For AlN (zinc blende), we search for the isotropic strain that yields a width of the top valence band of 2.92 eV, allowing a deviation of 0.01 eV. Each trial is a calculation with PBEsol in the unnamed plane-wave code. A run is possible at each of -3, -2.5, -2, -1, 0, +0.5, +1, +1.5, +2, +2.5 and +3 %, and these are the only settings we can use.

We begin at 0 %, where the calculation yields 2.72 eV. The value so far lies below the target. Since one run cannot show the direction to go, we try -2 % next and obtain 2.85 eV. A straight line through the last two runs reaches the target at about -3.08 %. The nearest available setting is -3 %, and there the result is 2.92 eV. With this result inside the tolerance, the search stops, having taken three runs in total.